Choice of share of Si replaced by Ge for a target lattice parameter a of Si5C7 (Cm)

Target: a lattice parameter a of 13.1362 Å for Si5C7 (Cm), within 0.0400 Å. The share of Si replaced by Ge is varied, and each run is calculated with r2SCAN in the unnamed code. Only the settings 0, 40, 60, 80 and 100 % are accessible to the calculations.

Starting at 0 %, the result is 12.6968 Å.

With the value of the first run too low at the extreme setting, the search can proceed in one direction only. It continues with 40 %, giving 13.0232 Å.

Fitting a straight line to the last two runs puts the target near 54 %. At 60 %, the nearest available setting, the result is 13.1532 Å.

With the target of 13.1362 Å met within tolerance, no further run is needed. The search took three runs.